At what biaxial strain in the (0001) plane does Zn5Hg3S8 (P3m1) reach a volume per atom of 22.880 Å³, within 0.050 Å³? I addressed this with a series of PBE calculations in VASP 6.6.1. Calculations can be carried out only at the following settings: 0, +1, +2 and +3 %.

My first run used 0 % and gave a value of 22.555 Å³. The value obtained so far was too low. Since stretching a crystal usually gives it more volume, I chose +2 % as the next setting, which gave 23.152 Å³. A straight line through the last two runs reaches the target at about +1.1 %. The nearest available setting is +1 %, which gave 22.851 Å³. This lies within the tolerance around the target of 22.880 Å³, so I ended the search after three runs.